Among 10 gallium-doped crystals that contain germanium, which one has a substitution energy equal to 0.52 eV, to within 0.04 eV? We answer this by calculating the substitution energy of candidates in turn, using r2SCAN in VASP.

The table below gives the change in volume per atom of each candidate, taken from earlier calculations.

```
candidate,crystal structure,defect,change in volume (%)
Ru4Si3Ge,R3,"Ga-doped, cell of 32 atoms",-0.08
Nb3Ge,Pm-3n,"Ga-doped, cell of 32 atoms",0.12
Si4Ge3Sn,Cm,"Ga-doped, cell of 32 atoms",-1.50
Si3Ge3N8,R3,"Ga-doped, cell of 28 atoms",0.85
Ge,diamond,"Ga-doped, cell of 32 atoms",0.04
SiGe3O8,R-3,"Ga-doped, cell of 24 atoms",1.13
SiGe5,C2/m,"Ga-doped, cell of 24 atoms",0.07
Ru4SiGe3,R3,"Ga-doped, cell of 32 atoms",0.40
Mg2TiGeO6,R3,"Ga-doped, cell of 40 atoms",0.73
SiGe,zinc blende,"Ga-doped, cell of 32 atoms",0.39
```

For gallium-doped crystals that contain germanium, earlier results indicate that the substitution energy is mostly higher where the change in volume per atom is larger. We let this steer the search.

Take Ga-doped SiGe first. Its calculated substitution energy is 0.15 eV. Too low, so a larger change in volume per atom is wanted. We take Ga-doped Si3Ge3N8 (0.85 %), which yields 0.78 eV. From a linear estimate, a change in volume per atom of about 0.66 % should hit the target. Of the remaining crystals, Ga-doped Mg2TiGeO6 is closest at 0.73 %, and its result is 1.91 eV. Against expectation, Ga-doped Mg2TiGeO6 moves us away from the target, so the change in volume per atom alone cannot guide the choice. We go on. To bring the value down, we move to Ga-doped Ru4SiGe3, whose change in volume per atom of 0.40 % is smaller. Its result is 0.52 eV. That matches the target of 0.52 eV, so this crystal is the one sought.